Which biaxial strain in the (10-10) plane gives HfSiGe4N8 (R3m) a minimum direct gap of 1.78 eV, within 0.02 eV, is determined here by calculations with PBEsol in Quantum ESPRESSO. Runs could be performed at -1.6, -0.8, 0, +0.8 and +1.6 % and at no other settings.

The search begins at 0 %, which gives 1.91 eV.

Since the value is too high and a single run gives no direction, a second one follows at -0.8 %, yielding 1.98 eV.

Drawing a straight line through the last two results puts the target near +1.49 %, so the next run is at +1.6 %, the closest setting available. It gives 1.63 eV.

By a linear estimate from the last two runs, the target lies at about +0.57 %. At +0.8 %, the nearest setting available, the value is 1.78 eV.

The result falls within the tolerance, which concluded the search.